Here the biaxial strain in the (110) plane serves as the setting to be tuned. The goal is a minimum direct gap of 4.74 eV for SiGeO4 (I-4), within 0.01 eV, as calculated with PBEsol in VASP. The search is restricted to -2.4, -1.2, 0, +1.2 and +2.4 %, since runs are possible at these settings alone.

The initial setting is 0 %. It gives 4.80 eV.

Since the value is too high and one run gives no direction, the next run is at +1.2 %. It yields 4.74 eV.

With this result, the target of 4.74 eV is met within the tolerance. The search is complete.